The aim is the share of Au replaced by Pd at which Au (bcc) has a mean nearest-neighbour distance of 2.785 Å (tolerance 0.007 Å). Runs were done with PBE in VASP. The setting can only take the values 0, 25, 50, 75 and 100 %.

At 0 % the result is 2.861 Å. Too high at the extreme setting means the remaining settings are all on one side. The next run uses 50 % and returns 2.787 Å. That is close enough to 2.785 Å to be within the tolerance, so no further runs are needed.